**Target uniaxial stress for Cs2MgH2F2 (I4/mmm): search over strain along [001] under uniaxial stress**

Calculations with PBEsol in ABINIT are used to determine the strain along [001] under uniaxial stress at which the uniaxial stress of Cs2MgH2F2 (I4/mmm) equals 0.4 GPa, within 0.1 GPa. Runs can be performed at -3, -1.5, +1.5 and +3 %, and at no other setting.

The search starts at -3 %, with a result of -1.1 GPa. It is known that more stretching needs more tensile stress. As the value was too low, the search moved to +1.5 %, and the result was 0.4 GPa. This meets the target within the tolerance. In total, two runs were needed.